At what biaxial strain in the (001) plane does the minimum direct gap of TiO2 (I4_1/amd) come to 2.529 eV, within 0.010 eV? Calculations with PBEsol in VASP provide the answer. I could run the calculations only at the following settings: -1.6, -0.8, 0, +0.8 and +1.6 %.

The starting point was 0 %, where the value came out as 2.414 eV. As the result was below the target and its direction of change was not yet known, I tried +0.8 % next and obtained 2.368 eV. The last two runs, joined by a straight line, point to about -2.00 %. I therefore calculated at -1.6 % and obtained 2.535 eV. With this value inside the tolerance, I ended the search, having made three runs.